Which of 12 crystals that contain scandium has a formation energy of −0.93 eV/atom, within 0.08 eV/atom? We calculate the formation energy for one candidate at a time, using PBEsol in VASP 6.6.1. The mean nearest-neighbour distance of each candidate has been calculated before. These results are collected below.

\begin{tabular}{lr}
\hline
candidate & mean nearest-neighbour distance (Å) \\
\hline
LiScS2 (R-3m) & 2.5732 \\
Lu2Mg3Sc (P-3m1) & 3.1340 \\
ScInAg2S4 (P2/m) & 2.3836 \\
ScAl2In2N5 (I-4m2) & 2.0080 \\
YSc2AlN4 (P4/mmm) & 2.0929 \\
ScAl2Ga2N5 (R3m) & 1.9327 \\
ScTaV2Re2 (Imm2) & 2.6901 \\
ScPt2 (cubic Laves) & 2.7763 \\
BaSc2HfO6 (P4/mmm) & 2.1282 \\
Sc2AlInN4 (Pmma) & 2.1161 \\
ScPb3S4 (Pm-3m) & 2.8776 \\
LaScIn2O6 (P-6m2) & 2.1678 \\
\hline
\end{tabular}

In earlier results for crystals that contain scandium, crystals with a larger mean nearest-neighbour distance mostly show a higher formation energy. The choice of candidate follows this trend. The first candidate is BaSc2HfO6, which gives −2.98 eV/atom. Too low. To bring the value up, we move to a larger mean nearest-neighbour distance. The next candidate is Lu2Mg3Sc with 3.1340 Å, and it gives −0.02 eV/atom. A straight line through the last two results puts the target at a mean nearest-neighbour distance of about 2.8248 Å. Of the crystals left, ScPt2 comes nearest, with 2.7763 Å. It gives −0.95 eV/atom. That value is near enough to the target, and we stop here with this crystal.